Target density of Ta2WMoS8 (Pmm2): scan over strain along [100] under uniaxial stress

This search looked for the strain along [100] under uniaxial stress at which Ta2WMoS8 (Pmm2) had a density of 6.841 g/cm³, within 0.005 g/cm³. All runs used PBE+D3(BJ) in VASP 6.6.1. Only the settings 0, +0.8, +1.6 and +2.4 % were accessible to the calculations.

A first run was made at 0 %. It gave 6.877 g/cm³. So far the value had been too high. It is established that stretching a crystal usually lowers its density, so +1.6 % was chosen for the next run, and it gave 6.805 g/cm³. The last two runs, joined by a straight line, pointed to about +0.80 %. The next run was therefore made at +0.8 %, the nearest available setting, and gave 6.840 g/cm³. This was within the tolerance, and the search ended there.